This search looks for the share of Te replaced by Se that brings the Debye temperature of CaY2Te4 (P2/m) to 227.59 K within 2.00 K, using VASP with PBEsol. You can choose from 25, 50, 75 and 100 %. Other settings cannot be run.

We start at 100 % and get 277.06 K. With the first run at the end of the range already too high, every remaining candidate lies on one side. The workflow picks 50 % and obtains 240.72 K. Going by a straight line through the two latest results, the target should be at roughly 32 %. So we take 25 %, the nearest available, and obtain 227.06 K. That is close enough to 227.59 K, and the search ends after three runs.